**Effective hole mass of crystals that contain yttrium: search for a target value**

Which of 10 crystals that contain yttrium has an effective hole mass of 1.310 mₑ within 0.050 mₑ? Candidates are calculated one after the other with LDA in FLEUR. The crystal structures had been relaxed with PBEsol before these calculations.

Values of band gap for each candidate, from earlier calculations, are listed below.

| candidate | structure | band gap (eV) |
|---|---|---|
| Y2AlInN4 | P2/m | 1.43 |
| YInN2 | R-3m | 1.11 |
| YAlGa2N4 | Pm | 1.31 |
| Y2ScInN4 | R3m | 0.76 |
| YScGa2N4 | R-3m | 0.59 |
| Y2Se2O | Pnma | 1.55 |
| YSc2Ga2N5 | R3m | 0.75 |
| YAl2GaN4 | P-42m | 1.86 |
| Y2Ga3N5 | R-3m | 1.19 |
| Y2ScGaN4 | R-3m | 0.48 |

Earlier results for crystals that contain yttrium show that those with a larger band gap mostly have a larger effective hole mass. This guides the choice of candidates. The first candidate is YScGa2N4. Its effective hole mass comes out as 0.488 mₑ. Since the value is below the target, Y2Se2O is chosen next for its larger band gap of 1.55 eV. It yields 0.638 mₑ. The result falls short of the target. The next candidate has a larger band gap: YAl2GaN4 (1.86 eV), which gives 1.627 mₑ. The search terminates here, after three runs, with no crystal found. The current results, read against the search rule, indicate a band gap between 1.55 eV and 1.86 eV for the wanted crystal. No remaining candidate has a band gap within these limits. The closest computed value was 1.627 mₑ, for YAl2GaN4.